The question is which biaxial strain in the (001) plane brings the in-plane stress of Ta2SiGe4Pb (P-42m) to −0.981 GPa, within 0.080 GPa. Calculations with PET-MAD-S 1.6 in UPET answer it. The set of possible settings is limited to -2, -1, +1 and +2 %.

Run one is at +1 %. It gives 0.416 GPa. So far the result is too high. Since more stretching needs more tensile stress, the next setting is −2 %. It gave −0.933 GPa. This is close enough to −0.981 GPa. The search is complete.